# Crystals of three elements: selection by volume per atom

Among 11 crystals of three elements, one is sought whose volume per atom equals 14.46 Å³ within 0.30 Å³. Each candidate is calculated in turn with PBE in VASP 6.6.1.

The mean atomic mass of each candidate is already known and is listed in the table below.

| candidate | mean atomic mass (u) |
|---|---|
| KLuS2 (R-3m) | 69.5 |
| LiScC2 (P4/nmm) | 19.0 |
| V5Cd2C3 (R-3m) | 51.6 |
| B4AsN3 (Cm) | 20.0 |
| Tb2Al3Co14 (R-3m) | 64.4 |
| Mn4Cr4Ge7 (I4/mmm) | 62.4 |
| ErAlFe (Amm2) | 83.4 |
| Y2Co5Si4 (Cmce) | 53.2 |
| Ga6Ni6Sb (Immm) | 68.6 |
| TaW2Mo2 (Fmm2) | 148.1 |
| ErNi4As12 (Im-3) | 76.5 |

In earlier results for crystals of three elements, those with a higher mean atomic mass mostly had a larger volume per atom. The search relies on this trend when choosing candidates. The search begins with TaW2Mo2, and the calculation gives 16.37 Å³. The value exceeds the target. The next choice is ErAlFe, which has a lower mean atomic mass of 83.4 u, and the calculation gives 17.66 Å³. The value for ErAlFe runs against the expected trend and lies further from the target. Other factors besides the mean atomic mass play a part, and the search continues. Because the last result is too high, the search moves to a crystal with a lower mean atomic mass, namely Mn4Cr4Ge7 (62.4 u). The result is 14.16 Å³. That result is within the tolerance, so this is the crystal that was sought.